**Estimated Vickers hardness of crystals of four elements: search for a target value**

To identify a crystal with an estimated Vickers hardness of 4.15 GPa (tolerance 0.07 GPa) among 12 crystals of four elements, candidates were calculated sequentially with PET-OMAD-S in UPET.

Values of mean nearest-neighbour distance for each candidate, from earlier calculations, are listed below.

| candidate | structure | mean nearest-neighbour distance (Å) |
|---|---|---|
| In5As2P2N | R3m | 2.45 |
| Ga3In2SbAs4 | R3m | 2.51 |
| AlGa3In2P6 | Cm | 2.39 |
| AlGa2In3P6 | P31m | 2.41 |
| Ga2InAs2P | Imm2 | 2.42 |
| AlGaIn2N4 | P3m1 | 1.98 |
| AlGa2InAs4 | I-42m | 2.48 |
| Ga3InB2As6 | P3m1 | 2.28 |
| GaIn4Sb3P2 | Cm | 2.56 |
| Al4SbP2N | P-4m2 | 2.25 |
| Ga2In2SbP3 | Cmm2 | 2.46 |
| Al2Ga2InAs5 | R3m | 2.47 |

Earlier results for crystals of four elements show that those with a larger mean nearest-neighbour distance mostly have a lower estimated Vickers hardness. This guides the choice of candidates.

First run: AlGa3In2P6, with an estimated Vickers hardness of 5.71 GPa.

Above target. Next is Ga3In2SbAs4, with a larger mean nearest-neighbour distance (2.51 Å). Result: 4.17 GPa.

This meets the target of 4.15 GPa, so the search ends with this crystal after two runs.